## Screening crystals that contain cobalt by longitudinal speed of sound

The task is to find which of 9 crystals that contain cobalt comes to a longitudinal speed of sound of 5.083 km/s, allowing 0.040 km/s. The candidates are calculated with EAM in LAMMPS 22 Jul 2025, one at a time.

The table below lists the mean nearest-neighbour distance of each candidate, taken from earlier calculations.

| candidate | mean nearest-neighbour distance (Å) |
|---|---|
| CoNiPt (Imm2) | 2.53 |
| Fe2Co3Ni6Pt (Pm) | 2.48 |
| FeCoPd2 (P2/m) | 2.64 |
| FeCo6Pt (P4/mmm) | 2.51 |
| FeCo2Pt (P4/mmm) | 2.56 |
| Fe3CoNiPt (P3m1) | 2.42 |
| Fe3Co4Ni5 (Pmm2) | 2.51 |
| FeCo2Ni (P4/mmm) | 2.51 |
| Co7Cu (Cmm2) | 2.50 |

Among crystals that contain cobalt, the longitudinal speed of sound has mostly been found to decrease as the mean nearest-neighbour distance becomes larger in earlier results, so this helped decide which candidate to try next.

For the first candidate, CoNiPt, the calculated longitudinal speed of sound is 4.409 km/s. Since the result is below the target, a crystal with a smaller mean nearest-neighbour distance is chosen next. This is Fe3CoNiPt, whose mean nearest-neighbour distance is 2.42 Å, and it gives 5.167 km/s. The value is too high. The next choice is therefore Fe2Co3Ni6Pt, which has a larger mean nearest-neighbour distance of 2.48 Å, and its result is 5.063 km/s. This is within the tolerance of the target, so this crystal is the one that was looked for.